### Screening crystals of space group P4/mmm by bulk modulus

Calculations with r2SCAN in GPAW are run on one candidate at a time to find which of 9 crystals of space group P4/mmm has a bulk modulus of 33 GPa, within 6 GPa.

For each candidate, the volume per atom is already available from earlier calculations and is collected in the table that follows.

```
candidate   volume per atom (Å³)
HfTaGe2                   18.808
Al2TeS                    21.456
ScInN2                    12.056
MnGa2                     16.301
MnIn2                     22.477
GeSnS2                    22.096
HfIr                      17.315
MnAl2                     16.347
SrCa2AsBr3                31.643
```

Since earlier results for crystals of space group P4/mmm show that those with a larger volume per atom mostly have a lower bulk modulus, the volume per atom served as a guide in choosing the next candidate. Calculating GeSnS2 first yields a bulk modulus of 63 GPa. Being above the target, this calls for a larger volume per atom. The next candidate is therefore MnIn2, whose volume per atom of 22.477 Å³ leads to 54 GPa. The result is too high. A crystal with a larger volume per atom is chosen next, namely SrCa2AsBr3, with 31.643 Å³, and the calculation gives 36 GPa. This crystal is the one that was looked for, and the search stopped here.